Using UPET and PET-OMAD-S, the isotopically pure lattice thermal conductivity at 300 K of 8 crystals of space group P3m1 is calculated one candidate at a time until a value of 4.76 W/(m K) within 0.60 W/(m K) is found. The table below lists the known mean atomic mass of each candidate.

| candidate | mean atomic mass (u) |
|---|---|
| Cd3HgTe4 | 131.03 |
| MgZn2S3 | 41.87 |
| Cd2HgSe3 | 110.39 |
| CdHgS2 | 94.28 |
| Al2GaSb3 | 81.49 |
| MgHgTe2 | 120.02 |
| ZnCdSe2 | 83.93 |
| Mg2Zn2TeS3 | 50.39 |

The choice is guided by earlier results for crystals of space group P3m1, in which a higher mean atomic mass mostly came with a lower isotopically pure lattice thermal conductivity at 300 K. For MgHgTe2, the first candidate, an isotopically pure lattice thermal conductivity at 300 K of 1.22 W/(m K) is obtained. As the last value lies below the target, Cd2HgSe3, with a lower mean atomic mass of 110.39 u, follows. It yields 1.54 W/(m K). A lower mean atomic mass is sought because the last value is too low. The candidate ZnCdSe2 (83.93 u) is taken and gives 4.26 W/(m K). This crystal is therefore the one sought, and the search ends after three runs.